Selecting among crystals of space group P4/mmm that contain oxygen a crystal with a prescribed minimum direct gap

From 8 crystals of space group P4/mmm that contain oxygen, a crystal is to be identified whose minimum direct gap is 3.4 eV, within 0.1 eV. The minimum direct gap is obtained one candidate at a time from LDA calculations in ABINIT. For each candidate, the formation energy has already been calculated. The values are as follows.

```
candidate,formation energy (eV/atom)
Ba2ZrSnO6,-3.13
SrHf2ZnO6,-3.02
Ba2ZrTiO6,-3.58
Ba2ZrHfO6,-3.73
BaSrHf2O6,-3.78
SrCaHf2O6,-3.70
Ba2ZrPbO6,-2.83
SrHf2PbO6,-3.32
```

The choice is guided by earlier results for crystals of space group P4/mmm that contain oxygen: where the formation energy is higher, the minimum direct gap mostly takes a smaller value.

1. The first candidate is Ba2ZrTiO6, whose minimum direct gap comes out as 2.4 eV.
2. To raise the result, the search moves to a lower formation energy: BaSrHf2O6, with -3.78 eV/atom, gives 3.8 eV.
3. A straight line through the last two results puts the target at a formation energy of about -3.72 eV/atom. Of the crystals left, Ba2ZrHfO6 comes nearest, with -3.73 eV/atom. It gives 3.4 eV.

The search is thus complete: this crystal meets the requirement within the tolerance.